**Tuning the lattice parameter c of AlGaAsP (Pmm2) by pressure**

The question here is which pressure gives AlGaAsP (Pmm2) a lattice parameter c of 5.517 Å, within 0.006 Å, and we settled it with GFN1-xTB calculations in tblite. Calculations are available only at 0, 1.5, 3 and 4.5 GPa, so the answer is limited to these settings.

The first run, at 0 GPa, gives 5.599 Å.

So far the result is too high. Because pressure usually shortens the lattice parameters, the search continued with 3 GPa and obtained 5.519 Å. This is within the tolerance, which ends the search after two runs.